Selection of a crystal of prescribed ionisation energy from films that contain cadmium

For 12 films that contain cadmium, the ionisation energy is computed candidate by candidate with PBEsol in VASP 6.6.1 until one reaches 6.14 eV within 0.04 eV. The calculations used structures relaxed at the PBE level. Previously calculated band gaps for all candidates are as follows.

| candidate | crystal structure | film | band gap (eV) |
|---|---|---|---|
| BaCd2TeC(11-20) | P3m1 | 4.4 Å | 0.7 |
| CdHgSeS(11-20) | P3m1 | 4.3 Å | 1.8 |
| Zn2CdSe2S(010) | Cm | 8.1 Å | 1.7 |
| ZnCd2SeS2(11-20) | P3m1 | 8.3 Å | 1.6 |
| CdHgS2(11-20) | R3m | 8.4 Å | 1.1 |
| Cd3Te2S(100) | I-4m2 | 9.1 Å | 1.1 |
| ZnCdSeS(11-20) | P3m1 | 4.1 Å | 2.5 |
| CdSe(10-10) | wurtzite | 15.2 Å | 0.9 |
| ZnCdHgTe3(010) | Cm | 4.6 Å | 1.7 |
| CdHgTeSe(11-20) | – | 9 Å, Te at the surface | 1.1 |
| CdHgTeS(11-20) | R3m | 8.9 Å | 0.9 |
| CdSnTeSe(11-20) | R3m | 8.7 Å | 0.7 |

Previous results for films that contain cadmium establish a tendency for the ionisation energy to be higher where the band gap is larger. The search makes use of this.

The first candidate, CdHgTeS(11-20), gives an ionisation energy of 5.46 eV. The last value lies below the target. Moving to a larger band gap, ZnCd2SeS2(11-20) (1.6 eV) is calculated, and 5.90 eV is obtained. A linear estimate in band gap gives about 2.0 eV. The best match left is CdHgSeS(11-20) (1.8 eV), with 5.83 eV. The result for CdHgSeS(11-20) moved away from the target, contrary to the rule of thumb, indicating that band gap is not the only factor. Since the value is too low, we move to a crystal with a larger band gap, namely ZnCdSeS(11-20) at 2.5 eV. Its result is 6.15 eV. This crystal is therefore identified as the one sought, and no further candidates are examined.